I wanted to find which of 15 crystals of space group Imma has a band gap of 2.840 eV, within 0.200 eV, calculating the band gap for one candidate at a time with PBE0@PBE in GPAW 26.7.0. Before these calculations, I relaxed all structures with PBEsol. The candidates and their known mean atomic mass are as follows.

```
candidate  mean atomic mass (u)
SrSnO3                    50.87
Si2GeN4                   26.40
YAlO3                     32.78
BaZrO3                    55.31
LaAlO3                    42.78
BaSnO3                    60.81
PtSnS4                    73.67
Si2Ge                     42.93
LaYHf2O7                  63.34
MgGa2O4                   32.54
Ge2SiN4                   32.77
YAlSe3                    70.56
NaAlH2CO5                 14.40
MgAlGaO4                  26.43
Hf2SiN4                   63.01
```

To choose among the candidates, I rely on earlier results for crystals of space group Imma, which show that those with a higher mean atomic mass mostly have a smaller band gap.

Starting candidate: SrSnO3, result 4.140 eV. To bring the value down, I picked Hf2SiN4, with a higher mean atomic mass (63.01 u), and got 2.892 eV. This is the crystal the search was meant to find, and no further candidates need checking.